Objective: find the biaxial strain in the (11-20) plane at which the volume per atom of GaAlP2 (P3m1) reaches 20.2 Å³ within 0.1 Å³. Each run is a PBE calculation in VASP 6.6.1. Runs are available only at the following settings: -2.4, -1.2, 0, +1.2 and +2.4 %.

Run 1, at -1.2 %: 20.5 Å³. The current result is too high. It is known that stretching a crystal usually gives it more volume. Accordingly, -2.4 % is chosen next. Result: 20.2 Å³. The search is terminated: the tolerance is satisfied after two runs.